We are given 12 crystals that contain molybdenum and need one with a density of 4.50 g/cm³, to within 0.20 g/cm³. Candidates are calculated one by one using PBE in VASP 6.6.1. For every candidate, the mean atomic mass is known in advance:

<table>
<tr><th>candidate</th><th>mean atomic mass (u)</th></tr>
<tr><td>CsMoPb4 (P6/mmm)</td><td>176</td></tr>
<tr><td>CuMo7 (P-6m2)</td><td>92</td></tr>
<tr><td>GaMo (Pmma)</td><td>83</td></tr>
<tr><td>Ti3MoSi8 (P4/mmm)</td><td>39</td></tr>
<tr><td>MoH3 (Pmm2)</td><td>25</td></tr>
<tr><td>Mo3Si (ReO3 type)</td><td>79</td></tr>
<tr><td>MoSi5 (R-3m)</td><td>39</td></tr>
<tr><td>Mo2Sn3 (Pm-3m)</td><td>110</td></tr>
<tr><td>ZrMo2C2 (P6/mmm)</td><td>61</td></tr>
<tr><td>YMo6 (P6/mmm)</td><td>95</td></tr>
<tr><td>CrMo3 (Cu3Au type)</td><td>85</td></tr>
<tr><td>LiMo2 (Pmma)</td><td>66</td></tr>
</table>

Among crystals that contain molybdenum, earlier results show that the density is mostly higher where the mean atomic mass is higher. This rule guides the search. The first candidate is YMo6, whose density comes out as 7.66 g/cm³. Too high, then. Next is Ti3MoSi8, whose mean atomic mass of 39 u is lower, and it yields 4.55 g/cm³. With this crystal the search ends after two runs.